The task was to find the pressure that brought the lattice parameter c of AlB3N4 (Imm2) to 4.688 Å, within 0.001 Å. Each run was a PBE+D3(BJ) calculation done in the unnamed code. We could only run calculations at 0, 1, 2 and 4 GPa, so we limited the search to these settings.

The first run, at 0 GPa, gave 4.704 Å. We were too high at this stage. Since pressure usually shortens the lattice parameters, we moved to 2 GPa, on the side that should correct this. That run gave 4.696 Å. From the last two points, a straight line gave about 4.0 GPa for the target. The nearest available setting was 4 GPa. It gave 4.688 Å. That result fell within the tolerance of the target, and we ended the search after three runs.